We seek the strain along [1-100] under uniaxial stress at which ZnCdSe2 (P3m1) has a minimum direct gap of 1.57 eV, within 0.01 eV. The answer comes from GLLB-SC calculations in GPAW 26.7.0. These calculations start from structures relaxed beforehand with PBEsol. The calculations can be done at -3, -2, -1 and 0 % only.

At 0 %, the first run yields 1.61 eV. The search started from an extreme setting. That run gave a value that was too high. All remaining settings therefore lie on one side. The next choice was -2 %, which gave 1.52 eV. A straight line through the last two runs reaches the target at about -0.9 %. The nearest available setting is -1 %. It gives 1.57 eV. The result lies within the tolerance. No further runs are needed.

All runs described above are listed here in order.

```
strain (%)  minimum direct gap (eV)
0                              1.61
-2                             1.52
-1                             1.57
```